We look among 8 crystals with the Heusler structure for one whose elastic constant C44 is 34.5 GPa, to within 3.0 GPa. Each candidate is calculated separately with PET-OMat-S in UPET 0.3.1.

The table lists the mean nearest-neighbour distance of every candidate, taken from earlier calculations.

```
candidate  mean nearest-neighbour distance (Å)
MnRh2Si                                 2.5877
Ga2CoCu                                 2.5520
CoCuAg2                                 2.6749
Al2CoCu                                 2.5253
ScInPd2                                 2.8523
In2CoCu                                 2.7542
MnGaNi2                                 2.5061
Ac2ZnGe                                 3.3731
```

Earlier results on crystals with the Heusler structure link the two properties. Where the mean nearest-neighbour distance is larger, the elastic constant C44 is mostly lower, and this guides which candidate to try.

First candidate: MnGaNi2. Its elastic constant C44 comes out at 114.3 GPa. Above target. Next is Ac2ZnGe, with a larger mean nearest-neighbour distance of 3.3731 Å. Result: 24.0 GPa. The value falls short. A smaller mean nearest-neighbour distance should help, so ScInPd2, at 2.8523 Å. It gives 55.7 GPa. After three runs, the search ends without a match. The rule behind the search, together with the results, puts the mean nearest-neighbour distance of the wanted crystal between 2.8523 Å and 3.3731 Å, and no candidate we have not yet tried lies in that interval. The nearest result was for Ac2ZnGe, with 24.0 GPa.